Determination of the strain along [010] under uniaxial stress required for a target transverse strain in Sc5InN6 (P2/m)

The transverse strain of Sc5InN6 (P2/m) was calculated with the unnamed code at the r2SCAN level for several values of the strain along [010] under uniaxial stress, until a value of 0.221 % was reached within 0.040 %. The search is limited to the values -2, -1, +1 and +2 %, at which calculations can be performed.

The first calculation, performed at +1 %, yielded −0.195 %.

The value obtained so far was too low. Since a crystal that is stretched in one direction usually shrinks across it, the search moved to −1 %, which gave 0.200 %.

Agreement within the tolerance was thereby reached after two runs, and the search was ended.